### Tuning the mean nearest-neighbour distance of CdO (zinc blende) by share of Cd replaced by Mg

The question is at which share of Cd replaced by Mg the mean nearest-neighbour distance of CdO (zinc blende) comes to 1.9987 Å to within 0.0070 Å. It is answered by calculations with PBE+D3(BJ) in VASP 6.6.1. Calculations can be carried out at the following settings only: 0, 25, 50, 75 and 100 %.

An initial run at 75 % returns 2.0120 Å. This is too high. As the direction is not yet known, a second run is made at 100 %, giving 1.9769 Å. At this point the search stops without success. The results for the adjacent settings 75 % and 100 % lie on either side of the target of 1.9987 Å, but neither is within the tolerance. Setting 75 % is the closer, with 2.0120 Å. Drawing a straight line between the two results gives about 84 % for the target.